The question here is at which shear strain between [001] and [110] the mean nearest-neighbour distance of Bi2SeO2 (I4/mmm) reaches 2.4976 Å, within 0.0020 Å. We answer it with PET-MAD-S 1.6 calculations in UPET 0.3.1. Keep in mind that calculations can be run only at 0, +1.5, +3 and +4.5 %, so the answer has to be one of these settings.

At 0 %, the first calculation gives 2.5131 Å. Because the first run already sat at the end of the range and came out too high, every remaining setting lies on one side of it. We therefore continued with +3 % and obtained 2.4820 Å.

The last two points, joined by a straight line, suggest about +1.5 %. We take the nearest available setting, +1.5 %, which gives 2.4971 Å. The result lies within the tolerance, which completes the search after three runs.